### Matching a wanted minimum optical phonon frequency among crystals of three elements

We look among 9 crystals of three elements for a minimum optical phonon frequency of 37 cm⁻¹, within 6 cm⁻¹. The minimum optical phonon frequency is computed for a single candidate at a time, using PET-OMat-S in UPET 0.3.1.

For each candidate, the bulk modulus comes from earlier calculations. They are listed here.

```
candidate  structure  bulk modulus (GPa)
ZrHf2N2          R3m                 188
CoAuTe4       P2_1/c                  64
FeMoB8          C2/m                 258
In4Sb3P         Amm2                  41
ScHfSn        P4/nmm                  77
Si2Ge7Sn3         Cm                  52
TiNbSi         P-62m                 163
Co2Cu2Ag         R3m                 142
Sc4InN5         I4/m                 183
```

The choice follows a trend seen in earlier results for crystals of three elements. In these crystals, the minimum optical phonon frequency mostly rises with the bulk modulus. A higher bulk modulus usually means a higher minimum optical phonon frequency.

The search begins with In4Sb3P. The calculation gives 16 cm⁻¹.

Too low. CoAuTe4 has a higher bulk modulus, namely 64 GPa, so it comes next. It gives 30 cm⁻¹.

A linear estimate puts the ideal bulk modulus at about 76 GPa. Among those left, ScHfSn is nearest with 77 GPa. It gives 84 cm⁻¹.

The search ends here without a match. Going by the results so far and the rule behind the search, the wanted crystal should have a bulk modulus between 64 GPa and 77 GPa. None of the untried candidates falls in that range. The closest result came from CoAuTe4, at 30 cm⁻¹.